At which thickness of a film with (001) faces does the ionisation energy of BaCl2 (Pnma) come to 6.82 eV, within 0.06 eV? This is determined here by calculations with PBEsol, carried out in VASP 6.6.1. Runs can be performed at 4.7, 9.4, 14 and 18.7 Å, and at no settings in between.

Starting from 18.7 Å, the first result is 6.56 eV. The opening run sat at one end of the available settings, and the value it produced was too low. The remaining candidates all lie on one side, so 14 Å comes next. Its result is 6.63 eV.

The result moved toward the target without reaching it, and we continue to 9.4 Å, which yields 6.85 eV. This is within the tolerance of the target, so the search ends here.